# Co2W2CS (Pmn2_1): solving for the strain along [010] under uniaxial stress that yields a given density

We want to find the strain along [010] under uniaxial stress at which Co2W2CS (Pmn2_1) has a density of 12.837 g/cm³, give or take 0.008 g/cm³. The runs use PBE in VASP 6.6.1. The settings available for a run are 0, +1, +2 and +3 %, and nothing in between.

Running at 0 % first, we obtain 12.672 g/cm³. With the first run at the end of the range already too low, every remaining candidate lies on one side. The workflow picks +1 % and obtains 12.749 g/cm³. A linear estimate from the last two runs suggests +2.1 %. The nearest setting on offer is +2 %, and it gives 12.801 g/cm³. A straight line through the last two runs reaches the target at about +2.7 %. The nearest available setting is +3 %, which gives 12.832 g/cm³. This is within the tolerance of the target, so the search stops here.